Finding the pressure that gives Zn3CdTe2Se2 (Pm) a target mean nearest-neighbour distance

Problem: find the pressure for which the mean nearest-neighbour distance of Zn3CdTe2Se2 (Pm) is 2.5203 Å, within 0.0010 Å. Method: calculations with r2SCAN+D4, carried out in VASP. The available settings are 0, 0.5, 1 and 1.5 GPa, and no other values can be run.

The search begins with a run at 0 GPa, which gives 2.5277 Å.

It is known that pressure usually brings the atoms closer together. Since the value so far is too high, this points the search toward 0.5 GPa, and that setting gives 2.5209 Å.

Since this value lies within the tolerance, no further run is needed.